### Choosing the biaxial strain in the (001) plane that gives MgO (Pm-3n) a wanted maximum zone-centre phonon frequency without LO shift

We look for the biaxial strain in the (001) plane at which MgO (Pm-3n) has a maximum zone-centre phonon frequency without LO shift of 725.9 cm⁻¹. A deviation of up to 3.0 cm⁻¹ is accepted. The calculations use PBE in VASP. Runs can be carried out at -3, -2, -1 and 0 % and at no other settings.

The first run is at 0 %. It gives 671.3 cm⁻¹. The first run was made at a setting at one end of the range, and its value was too low, so only settings on one side remain. The next run therefore uses -1 %, which gives 689.4 cm⁻¹. By a linear estimate, the target lies at about -3.0 %. We take the nearest available setting, -3 %. The result is 727.3 cm⁻¹. The result falls inside the tolerance. The search is complete.